For SbSeI (Pnma), the share of I replaced by Te that brings the gap between filled and empty levels to 1.658 eV within 0.080 eV was sought through calculations with r2SCAN+rVV10 in VASP. Prior to these calculations, the structures were relaxed with r2SCAN+D3(BJ). Only the values 0, 8.33, 12.5 and 25 % can be sampled in the calculations.

At 8.33 %, the first calculation yielded 0.247 eV. As the value was too low and the direction of change was not yet known, a second run was made at 12.5 %. It gave 0.239 eV. The change moved away from the target. A run at 0 %, on the opposite side, gave 1.631 eV. This result is within the tolerance, so the search was concluded.

The table below gives every run in the sequence in which it was carried out.

| share replaced (%) | gap between filled and empty levels (eV) |
|---|---|
| 8.33 | 0.247 |
| 12.5 | 0.239 |
| 0 | 1.631 |